Searching crystals of four elements for a target Debye temperature

Which of these 12 crystals of four elements has a Debye temperature of 559.0 K, give or take 10.0 K? We go through them one by one, computing the Debye temperature with PBEsol in VASP.

Here is the mean nearest-neighbour distance for each candidate, taken from earlier calculations:

```
candidate    structure  mean nearest-neighbour distance (Å)
Nb3VFe4Sb4       P-43m                                 2.53
SrCaFe4As4        Cmmm                                 2.46
BeAg2SnS4        I-42m                                 2.26
Al2Ga2SbAs3      P-4m2                                 2.49
KLiTa2O6            R3                                 2.02
RbK3Na4Te4       P-43m                                 3.35
Li2HSCl           Imma                                 1.96
Cd4TeSeS2         Amm2                                 2.58
Cd5Te2SeS2         R3m                                 2.62
SrMnSO6           P312                                 1.79
BaTi2SnO6         Amm2                                 1.99
Cs2SnBrCl5        I4mm                                 2.74
```

Earlier results for crystals of four elements show that a larger mean nearest-neighbour distance mostly goes with a lower Debye temperature, and we use that to pick the next candidate.

The first calculation is for Cd5Te2SeS2, and the result is 178.8 K.

Since that is too low, Li2HSCl, with a smaller mean nearest-neighbour distance of 1.96 Å, is next. Result: 220.2 K.

We're below the target, so we pick SrMnSO6, whose mean nearest-neighbour distance of 1.79 Å is smaller. That gives 560.7 K.

So the search stops here, since this crystal is the one we were after, found after three runs.